To find the biaxial strain in the (001) plane that gives TiC (rock salt) a c-axis Drude plasma energy of 3.545 eV within 0.006 eV, I ran a series of PBEsol calculations with the unnamed code. Only a fixed set of settings could be run, namely -1.6, -0.8, +0.8 and +1.6 %.

The starting point was -1.6 %, where the value came out as 3.628 eV.

At the extreme setting used first, the result came out too high. This left settings on one side only, and the following run, at -0.8 %, gave 3.627 eV.

Going further in the same direction, to +0.8 %, gave 3.547 eV.

This is within the tolerance, so the search ended there after three runs.